Searching crystals of space group P-43m that contain nitrogen for a given linear thermal expansion coefficient at 300 K

One at a time, 8 crystals of space group P-43m that contain nitrogen are calculated with PBEsol in Quantum ESPRESSO 7.5 until one has a linear thermal expansion coefficient at 300 K of 3.47 ×10⁻⁶/K, within 0.10 ×10⁻⁶/K. Each candidate has a known Debye temperature from earlier calculations. They are as follows.

```
candidate	elastic Debye temperature (K)
B4AsN3	1226.0
Ga4SbN3	352.1
InB3N4	885.4
AlB3N4	1447.9
Al4PN3	748.8
B4As3N	781.8
Al4As3N	432.8
Li4Zn4PN3	546.7
```

For crystals of space group P-43m that contain nitrogen, earlier results link a higher Debye temperature with a smaller linear thermal expansion coefficient at 300 K in most cases. That trend steers the choice of candidate.

The first candidate is InB3N4, with a linear thermal expansion coefficient at 300 K of 4.71 ×10⁻⁶/K. Too high. The next candidate should have a higher Debye temperature, so B4AsN3 (1226.0 K) is tried. It gives 3.89 ×10⁻⁶/K. Linear estimate from the last two results: a Debye temperature of about 1400.5 K. The closest remaining candidate is AlB3N4, at 1447.9 K. It gives 2.61 ×10⁻⁶/K. The search has come to an end with no match for 3.47 ×10⁻⁶/K. Judging by the results and the rule behind the search, the Debye temperature ought to be between 1226.0 K and 1447.9 K. None of the untried candidates sits in that band. Of those tried, B4AsN3 was nearest, with 3.89 ×10⁻⁶/K.